I looked for a crystal among 15 crystals of three elements with a volume per atom of 14.6 Å³, give or take 0.8 Å³. Each candidate was calculated in turn with PBE in CP2K. Known mean atomic mass of the candidates:

| candidate | structure | mean atomic mass (u) |
|---|---|---|
| ScBN2 | P3m1 | 20.9 |
| ZrTiO4 | P2/c | 33.8 |
| BiSbO4 | P-4m2 | 65.8 |
| Mn2SbAs | P-6m2 | 76.6 |
| NaWO2 | R-3m | 59.7 |
| TiTaC2 | P4/mmm | 63.2 |
| NaAg4I5 | C2/m | 108.9 |
| Si2GeN4 | P2_1/m | 26.4 |
| In2Cd2O5 | P6_3/mmc | 59.4 |
| LiYF4 | R-3m | 28.6 |
| TiH2O | P4/mmm | 16.5 |
| WMoSi4 | C2/m | 65.4 |
| NiRu2Si6 | P-3m1 | 47.7 |
| MnCdS2 | P-3m1 | 57.9 |
| NaInSe | P4/mmm | 72.3 |

The choice follows a trend seen earlier among crystals of three elements, where a higher mean atomic mass mostly goes with a larger volume per atom.

The first candidate is In2Cd2O5, and its volume per atom comes out as 15.5 Å³.

To bring the value down I chose MnCdS2, with a lower mean atomic mass (57.9 u). It gives 19.5 Å³.

The result for MnCdS2 moved away from the target, against the rule of thumb, so mean atomic mass is not all that counts. I continued the search. Since the result is above the target, I picked ZrTiO4, with a lower mean atomic mass of 33.8 u. Its result is 13.2 Å³.

By a straight line through the two latest results, the target lies near a mean atomic mass of 39.2 u. So next is NiRu2Si6, at 47.7 u: 14.7 Å³.

That is close enough to 14.6 Å³, so the search ends with this crystal.